Among 10 crystals of space group Pm-3m that contain carbon, the aim was to find one with a Young's modulus of 397.1 GPa within 10.0 GPa. The Young's modulus was calculated for one candidate at a time with MACE-MPA-0 in MACE 0.3.16. For each candidate, the formation energy was already available from earlier calculations and is listed here.

```
candidate  formation energy (eV/atom)
Ti3TaC4                         -0.86
Ti4C3N                          -1.11
TaNb3C4                         -0.57
TaMo3C4                         -0.03
CdNi3C                           0.03
HfTa3C4                         -0.77
Co3HgC                           0.23
Cu3HgC                           0.44
Ta4SiC3                         -0.19
Hf3MoC4                         -0.70
```

Among crystals of space group Pm-3m that contain carbon, earlier results showed that the Young's modulus was mostly lower where the formation energy was higher, and candidates were chosen accordingly.

1. A first calculation for Ti4C3N yielded a Young's modulus of 506.9 GPa.
2. Since the value exceeded the target, the next candidate had a higher formation energy. This was HfTa3C4 (-0.77 eV/atom), which gave 565.8 GPa.
3. For HfTa3C4, the value moved away from the target in spite of the rule of thumb. Other factors besides the formation energy evidently played a role, and further candidates were calculated. The next candidate, Ta4SiC3, was chosen for its higher formation energy of -0.19 eV/atom, because the previous value was too high. It gave 470.9 GPa.
4. A linear estimate from the two most recent results put the target near a formation energy of 0.26 eV/atom. The closest remaining candidate was Co3HgC, with 0.23 eV/atom, which yielded 213.4 GPa.
5. According to a linear estimate, the target corresponded to a formation energy of about -0.07 eV/atom. The next candidate was TaMo3C4 (-0.03 eV/atom), which gave 400.5 GPa.

This matched the target of 397.1 GPa within the tolerance, so this crystal was the one being looked for.